**Which share of Ge replaced by Si brings Ge2SnN4 (Pm) to the set electronic permittivity**

Goal: find the share of Ge replaced by Si at which the electronic permittivity of Ge2SnN4 (Pm) reaches 5.331, within 0.030. Calculations with PBEsol in the unnamed code answer this. We can run at 25, 50, 75 and 100 %, nothing in between.

At 100 % the result is 5.253. 75 % comes next, because the first run, made at an extreme setting, gave too low a value and left settings on one side only. Result: 5.325. The search ends with this run, as the result lies within the tolerance.